Among 10 crystals that contain zinc, which one has an effective electron mass of 0.326 mₑ (within 0.010 mₑ)? We compute candidates singly with PBE+D3 in CP2K. All structures were relaxed with PBE before these calculations.

We start from the minimum direct gap of the candidates, which earlier calculations provide and the following table shows.

```
candidate    structure  minimum direct gap (eV)
Zn5SeS4            R3m                    1.457
Li2ZnCdP2          R3m                    0.842
BaZnNF          P4/nmm                    1.533
Cs2CaZnBr6       Fm-3m                    2.382
Cs6ZnCdBr10      I-42m                    3.299
MgZnHgTe3         P3m1                    0.313
Cs2SrZnBr6        I4/m                    2.688
ZnSnO3             R32                    1.149
Zn3CdSe4          Pmm2                    0.849
Zn2GeSnN4           Pc                    0.828
```

Earlier results on crystals that contain zinc guide the search. In that group, crystals whose minimum direct gap is larger mostly have a larger effective electron mass.

The first candidate is MgZnHgTe3, and its effective electron mass comes out as 0.040 mₑ.

Since the value is too low, we choose Cs2CaZnBr6, with a larger minimum direct gap of 2.382 eV, and obtain 0.307 mₑ.

Fitting a straight line to the last two results places the target at a minimum direct gap of about 2.529 eV. Cs2SrZnBr6, at 2.688 eV, is the closest of those left, and its result is 0.330 mₑ.

That matches the target 0.326 mₑ within the tolerance, and the search stops at this crystal after three runs.